Wanted is the biaxial strain in the (0001) plane at which the minimum direct gap of ZrNCl (R-3m) comes to 2.62 eV, give or take 0.02 eV. The answer comes from calculations with rev-vdW-DF2 in VASP 6.6.1. Results can be obtained at -4.5, -3, -1.5 and 0 % only.

A first calculation at 0 % yields 2.12 eV. The first run used an end setting. Its result is too low. So the remaining candidates all lie on one side. The run at −3 % comes next. It yields 2.42 eV.

The linear estimate from the last two runs is about −5.0 %. The next run uses the nearest available setting, −4.5 %, and gives 2.61 eV. This matches the target of 2.62 eV within the tolerance. The search stops here.